This search goes through 8 crystals of space group Imma that contain nitrogen to find a mean nearest-neighbour distance of 1.87 Å within 0.01 Å. The calculations use PBEsol in the unnamed code, one candidate at a time. The candidates and their known mean atomic masses are listed below.

```
candidate  mean atomic mass (u)
NbCrN2                       43
Ge2SnN4                      46
Ge2SiN4                      33
TiMoN                        53
ZrSi2N4                      29
ScInN2                       47
WMoN                         98
ScGaN2                       36
```

We rely on a trend found in earlier results for crystals of space group Imma that contain nitrogen. A higher mean atomic mass there mostly comes with a larger mean nearest-neighbour distance. This trend informs which candidate to try. Candidate 1 is Ge2SnN4. Its mean nearest-neighbour distance is 1.96 Å. Too high a result calls for a lower mean atomic mass. The candidate ZrSi2N4, at 29 u, gives 1.87 Å. This crystal meets the target within the tolerance. The search is complete.